We search 11 crystals of space group P4mm for a density of states near the Fermi level of 0.50 states/eV per atom, within 0.02 states/eV per atom, and calculate the density of states near the Fermi level for one candidate at a time with WC in SIESTA. From earlier calculations, I already know the volume per atom of every candidate:

| candidate | volume per atom (Å³) |
|---|---|
| TaCuRhRu | 14.082 |
| LiGa3Hg3Bi | 20.622 |
| Cu3Se2 | 16.294 |
| Al3FeNi3Ag | 12.230 |
| Ca2LaSiP | 31.424 |
| ZnAl3FeNi3 | 11.698 |
| Al3FeNi3Cu | 11.511 |
| Ca2LaGeP | 31.578 |
| Ni2Pd2SiGe | 13.013 |
| LiGa3In3Bi | 22.511 |
| TiTaRhRu | 14.982 |

Among crystals of space group P4mm, a larger volume per atom mostly goes with a lower density of states near the Fermi level, according to earlier results. This guides which candidate I pick next.

1. The search opens with LiGa3Hg3Bi, which gives 0.35 states/eV per atom.
2. Because the result is too low, we move to a smaller volume per atom and choose TiTaRhRu (14.982 Å³). Its result is 0.81 states/eV per atom.
3. Since the last value is too high, the next candidate is Cu3Se2, with a larger volume per atom of 16.294 Å³. We obtain 0.50 states/eV per atom.

The result falls within the tolerance, so this is the crystal the search is after.